Picking from crystals of space group P-4m2 a crystal with the right maximum zone-centre phonon frequency without LO shift

I looked for one of 16 crystals of space group P-4m2 with a maximum zone-centre phonon frequency without LO shift of 494.4 cm⁻¹ within 20.0 cm⁻¹, calculating the candidates one by one with PBEsol in GPAW.

The candidates' bulk moduli, from calculations done earlier, are set out in this table:

```
candidate	bulk modulus (GPa)
NaAgHgTe2	39
Be4Te3Se	64
In2SbP	54
SnPbC2	117
In3AuSb2Te2	47
HfMoN2F2	235
Mg3HgS4	58
ZnCdSe2	59
Si11Sn	88
ZnCdO2	124
Mg2SeS	53
SiGe2Pb	57
Al2SbAs	62
KNaHgTe2	24
Ga2AsP	79
AlIn5P6	71
```

Within crystals of space group P-4m2, earlier results point to a higher maximum zone-centre phonon frequency without LO shift for those with a higher bulk modulus in most cases, so I used that as a guide.

HfMoN2F2 was calculated first and gave a maximum zone-centre phonon frequency without LO shift of 650.1 cm⁻¹. Since the result is above the target, I picked SnPbC2, whose bulk modulus is lower, at 117 GPa. It came out at 591.8 cm⁻¹. Too high, so I moved to a crystal with a lower bulk modulus, namely Si11Sn (88 GPa), which gave 495.7 cm⁻¹. So this is the crystal in question, and the search ended after three runs.